Which of 11 crystals of space group P-6m2 has a density of states at the Fermi level of 0.270 states/eV per atom, within 0.020 states/eV per atom, is examined here with rVV10 in the unnamed code, the density of states at the Fermi level being calculated for one candidate at a time. The mean nearest-neighbour distance of each candidate, known from earlier calculations, is listed in the following table.

\begin{tabular}{lr}
\hline
candidate & mean nearest-neighbour distance (Å) \\
\hline
NbMoTe4 & 2.8029 \\
ReMoSe4 & 2.5648 \\
MnBN2 & 1.6377 \\
ReMoTe4 & 2.7527 \\
TaMoTe4 & 2.8010 \\
CrBN2 & 1.6679 \\
RuBN2 & 1.7537 \\
AlBSb2 & 2.4289 \\
VBN2 & 1.7159 \\
CoBN2 & 1.6364 \\
NiBN2 & 1.6484 \\
\hline
\end{tabular}

Earlier results for crystals of space group P-6m2 show that those with a larger mean nearest-neighbour distance mostly have a higher density of states at the Fermi level. This trend was used to guide the choice of candidates.

1. Calculation of MnBN2 as the first candidate yields 0.175 states/eV per atom.
2. To raise the result, a crystal with a larger mean nearest-neighbour distance is selected: RuBN2 (1.7537 Å). Its calculation yields 0.265 states/eV per atom.

The target of 0.270 states/eV per atom is reached by RuBN2, which gives 0.265 states/eV per atom.